Locating a crystal of specified electron affinity among sheets that contain molybdenum

Among 12 sheets that contain molybdenum, one is sought whose electron affinity lies within 0.02 eV of 4.33 eV. The electron affinity is obtained candidate by candidate from r2SCAN+D3(BJ) calculations in VASP 6.6.1. Earlier calculations give the mean nearest-neighbour distance of every candidate, as set out in the following table.

```
candidate          form  mean nearest-neighbour distance (Å)
Mo2TeSe2S      2 layers                               2.4923
WMoSe2S2       3 layers                               2.4427
WMoS4      single layer                               2.4023
W3MoS8     single layer                               2.4044
WMoTeSe3       2 layers                               2.5594
WMo2Se6    single layer                               2.5272
Mo2TeS3        2 layers                               2.4472
MoSeS          4 layers                               2.4394
MoS2           2 layers                               2.4014
WMoTe4     single layer                               2.7215
ZrMo2O8        2 layers                               1.7828
MoTeSe     single layer                               2.5994
```

Earlier results for sheets that contain molybdenum show that those with a larger mean nearest-neighbour distance mostly have a smaller electron affinity. This guides the choice of candidate.

Starting with MoSeS, one obtains 4.17 eV. The result falls short of the target. The next candidate is therefore MoS2, whose mean nearest-neighbour distance is smaller at 2.4014 Å, and it yields 4.33 eV. The result falls within the tolerance of the target, so this is the crystal being sought.